Here is the question. Which of these 9 crystals that contain germanium has a minimum direct gap of 3.82 eV, within 0.10 eV? We calculate the minimum direct gap one candidate at a time, with PBEsol in GPAW. Before these calculations, the crystal structures had been relaxed. The method for that was r2SCAN. We do know the mean atomic mass of every candidate. The table lists it:

```
candidate     structure  mean atomic mass (u)
Ge3Sn3N8             Pm                    49
Si7Ge             P-4m2                    34
BaGeO3       P2_12_12_1                    52
SiGe3O8              P2                    31
ZrGeO4           P4/nbm                    38
Sc2GeTe2Se2       I-4m2                    82
WGeO5              I4mm                    48
Si3GeO8            Pmmm                    24
Ge2Se3S              C2                    69
```

Here is a rule of thumb for crystals that contain germanium. When the mean atomic mass is higher, the minimum direct gap is mostly smaller. Earlier results support this, and we use it to choose.

We calculate ZrGeO4 first and get 3.45 eV.

Too low. We move to Si7Ge, whose mean atomic mass is lower at 34 u. That gives 0.63 eV.

With Si7Ge, we got further from the target. The rule of thumb did not hold here. The mean atomic mass clearly is not the whole story. We fell short. So we pick Si3GeO8, which has a lower mean atomic mass of 24 u. The result is 3.85 eV.

This meets 3.82 eV within the tolerance. So the search has found its crystal.